I looked for the biaxial strain in the (001) plane at which the minimum direct gap of NbAlPb2O6 (P4/mmm) hits 0.82 eV (tolerance 0.01 eV), using PBEsol in SIESTA. Runs are only available at -1, 0, +1 and +2 %.

First run at +1 %, result 0.70 eV. That falls short, and the direction isn't clear from one run. At +2 % I get 0.66 eV. That made it worse, so the next run is at 0 % on the other side, giving 0.76 eV. A linear estimate from the last two runs points to about -1.2 %, so I ran the nearest setting, -1 %: 0.82 eV. That is within the tolerance, so the search stops here.

The runs described above, in order:

```
strain (%)  minimum direct gap (eV)
1                              0.70
2                              0.66
0                              0.76
-1                             0.82
```